Goal: a mean nearest-neighbour distance of 2.820 Å (tolerance 0.001 Å) for GeSn2Pb5 (Pmm2), by adjusting the biaxial strain in the (001) plane. Method: PBEsol in GPAW. In this setup, runs are possible only at 0, +1, +2 and +3 %.

I began with a run at +3 %, which gave 2.840 Å.

The value so far is too high. Since stretching a crystal usually moves its atoms apart, I moved to +1 %, which gave 2.826 Å.

The linear estimate from the two latest runs is +0.1 %. Taking the nearest setting, 0 %, I obtained 2.819 Å.

The result lies within the tolerance of the target, so no further runs are needed.